We wish to know the biaxial strain in the (001) plane at which the volume per atom of Si3Sn (Fmm2) comes to 25.480 Å³, give or take 0.020 Å³. Calculations with optB88-vdW, carried out in VASP, will settle the question. Only the settings -0.5, 0, +0.5 and +1 % can be computed. Intermediate values are not available.

Starting at 0 %, the result is 25.172 Å³. Our value is too low at this stage. Since stretching a crystal usually gives it more volume, the next setting to try is +1 %, and it gives 25.491 Å³. This meets the target of 25.480 Å³ within the tolerance, and the search ends after two runs. Interpolated between the runs, the setting for exactly 25.480 Å³ comes out at about +0.966 %.